Finding the strain along [100] under uniaxial stress that gives V2MoO8 (Cmm2) a chosen maximum zone-centre phonon frequency without LO shift

Using r2SCAN in the unnamed code, we search for the strain along [100] under uniaxial stress at which the maximum zone-centre phonon frequency without LO shift of V2MoO8 (Cmm2) comes to 1000.5 cm⁻¹, allowing a deviation of 0.6 cm⁻¹. Our calculations admit no settings other than -1, 0, +1 and +2 %.

We start the search at 0 %, which gives 1007.3 cm⁻¹.

This value is too high, and one run does not tell us which way to go, so we add a second run at +2 %. It gives 1000.9 cm⁻¹.

The value falls within the tolerance, which concludes the search.